Selecting among crystals of three elements by maximum zone-centre phonon frequency without LO shift

Among 14 crystals of three elements, one is sought whose maximum zone-centre phonon frequency without LO shift is 357 cm⁻¹, within 20 cm⁻¹. Each candidate is calculated in turn, using PET-OMat-S in UPET.

The table below lists the volume per atom of each candidate. These values come from earlier calculations.

| candidate | structure | volume per atom (Å³) |
|---|---|---|
| Ni2Mo3Si10 | I4/mmm | 14.7 |
| NaRhGe3 | I4mm | 19.9 |
| TaNbV | Imma | 17.0 |
| Cr2Fe2Ni | Fmm2 | 11.3 |
| YCo6Ge6 | P6/mmm | 13.6 |
| InFe2Co | P4/mmm | 13.6 |
| BaZrGa6 | P4/mmm | 21.5 |
| VMoGe4 | P2_1/m | 15.8 |
| Ti4Pd7Ge6 | Im-3m | 16.0 |
| Li2CuSn | Heusler | 15.5 |
| HfWO5 | Amm2 | 14.6 |
| ScGa3C3 | P-6m2 | 14.3 |
| HfNbSi4 | Amm2 | 15.7 |
| Bi2SbTe3 | P-3m1 | 32.0 |

Among crystals of three elements, the volume per atom and the maximum zone-centre phonon frequency without LO shift mostly move in opposite directions. So a larger volume per atom points to a lower maximum zone-centre phonon frequency without LO shift. This guides the next choice.

The search begins with HfWO5, which gives 865 cm⁻¹. This is too high. So the next candidate should have a larger volume per atom. It is Bi2SbTe3, with a volume per atom of 32.0 Å³. It gives 113 cm⁻¹. This falls short of the target. The next crystal, BaZrGa6, has a smaller volume per atom of 21.5 Å³. Its result is 174 cm⁻¹. The value is too low. So the search moves to a smaller volume per atom. The next candidate is TaNbV (17.0 Å³), which gives 367 cm⁻¹. This is the crystal that was looked for. The search ends here.